How the biaxial strain in the (0001) plane can be chosen to give Ti2SiPb (P-6m2) a set volume per atom

We now ask at which biaxial strain in the (0001) plane the volume per atom of Ti2SiPb (P-6m2) reaches 19.785 Å³, to within 0.010 Å³, and we answer this with calculations using PET-OMat-S in UPET. The only settings at which we can run the calculation are -1.5, -1, -0.5 and 0 %.

Starting at 0 %, we obtain 19.953 Å³. To correct a value that is too high, we use the fact that stretching a crystal usually gives it more volume. It points to -1 % as the next setting, for which we find 19.781 Å³. That falls within the tolerance, so no further runs are needed, and the search is complete after two runs. If we interpolate between the runs, the value of exactly 19.785 Å³ corresponds to about -0.977 %.